**Finding the pressure that gives NiPtAsI (P3m1) the wanted density of states near the Fermi level**

This page tracks a search: what pressure brings the density of states near the Fermi level of NiPtAsI (P3m1) to 0.590 states/eV per atom, to within 0.008 states/eV per atom? The calculations use PBE in GPAW. The workflow accepts only 0, 2, 4, 6 and 8 GPa as settings, so the answer has to come from this list.

At 0 GPa, the first calculation yields 0.622 states/eV per atom. We begin at the edge of the range and get a value that is too high. This leaves one direction open, so we continue with 2 GPa and obtain 0.595 states/eV per atom. The result falls within the tolerance, and we stop after two runs.